The question is which of 11 crystals that contain cadmium has a Fermi velocity of 11.359 ×10⁵ m/s, within 0.300 ×10⁵ m/s. I calculated the Fermi velocity one candidate at a time with LDA in VASP. I took the crystal structures from an earlier relaxation with PBEsol and did not relax them again. I started from the mean atomic mass, which is known for all candidates:

| candidate | mean atomic mass (u) |
|---|---|
| Mg2CdSn (F-43m) | 69.9 |
| CrCdTe2 (R3m) | 104.9 |
| ZnCdPt2 (P4/mmm) | 142.0 |
| Cd2AsI (P3m1) | 106.7 |
| CdAu2Sn (F-43m) | 156.3 |
| NaScCdHg (P4mm) | 95.2 |
| CdSnTeSe (R3m) | 109.4 |
| Cd2SeS (R-3m) | 84.0 |
| Cd3Pd (Cu3Au type) | 110.9 |
| Cd2SeS (P4/mmm) | 84.0 |
| CdGeAsP (R3m) | 72.7 |

In earlier results for crystals that contain cadmium, the ones with a higher mean atomic mass mostly had a higher Fermi velocity, which is what I used here. I started with CdGeAsP, which gives 4.007 ×10⁵ m/s. The value is too low, so ZnCdPt2 is tried next for its higher mean atomic mass of 142.0 u. It gives 10.619 ×10⁵ m/s. A straight line through the last two results puts the target at a mean atomic mass of about 149.8 u. Of the candidates left, CdAu2Sn comes nearest with 156.3 u, and it gives 11.560 ×10⁵ m/s. That matches 11.359 ×10⁵ m/s, so this is the crystal I was after, found in three runs.